Here we have 11 crystals of space group I-4m2 that contain arsenic, and we want the one whose band gap is 1.39 eV, within 0.06 eV. We'll compute band gap candidate by candidate with r2SCAN in GPAW 26.7.0.

For each candidate, the mean nearest-neighbour distance is already known from earlier calculations, as shown in the table.

| candidate | mean nearest-neighbour distance (Å) |
|---|---|
| In3SbAs2 | 2.6855 |
| Al3SbAs2 | 2.5101 |
| GaIn2SbAs2 | 2.6074 |
| AlGa2As2P | 2.4206 |
| Al2InSbAs2 | 2.5467 |
| B3Sb2As | 2.1871 |
| Al3Sb2As | 2.5821 |
| Ga3SbAs2 | 2.5060 |
| In3Sb2As | 2.7492 |
| AlIn2SbAs2 | 2.6039 |
| Al2AgAsSe2 | 2.4692 |

For crystals of space group I-4m2 that contain arsenic, a larger mean nearest-neighbour distance has mostly gone with a smaller band gap in earlier results, so that's a useful guide here.

We start with Ga3SbAs2, and its band gap comes out at 0.50 eV.

Since the result is below the target, we pick AlGa2As2P with its smaller mean nearest-neighbour distance of 2.4206 Å. That gives 1.81 eV.

From a straight line through the last two results, the target sits at about 2.4480 Å in mean nearest-neighbour distance. Nearest of the remaining candidates is Al2AgAsSe2 (2.4692 Å), which gives 1.41 eV.

This one meets the target of 1.39 eV within the tolerance, which makes it the crystal we were after.